**How to search single layers for a target effective hole mass**

Among 9 single layers, we look for one whose effective hole mass comes to 1.3 mₑ, allowing 0.1 mₑ either way. We calculate the effective hole mass with GLLB-SC in GPAW, one crystal at a time. The atomic positions and cell shapes come from an earlier relaxation with rev-vdW-DF2.

The following table gives one value per candidate: its minimum direct gap, as found in earlier calculations.

| candidate | minimum direct gap (eV) |
|---|---|
| MgSnO2 | 3.776 |
| BN | 7.881 |
| Sn2BiSb3Te8 | 1.305 |
| W2Te3Se | 1.679 |
| PdSeO3 | 2.392 |
| GeSnBi4Te8 | 1.568 |
| MoS2 | 2.373 |
| WS2 | 2.527 |
| Si3H | 2.140 |

Earlier results for single layers show that those with a larger minimum direct gap mostly have a larger effective hole mass as well. We can use this to guide our choice among the candidates.

We begin the search with Sn2BiSb3Te8. The result is 0.2 mₑ.

Too low. So the next pick has a larger minimum direct gap. MgSnO2, with 3.776 eV, gives 1.3 mₑ.

This matches the target of 1.3 mₑ, so this crystal is the one we were looking for. The search took two runs.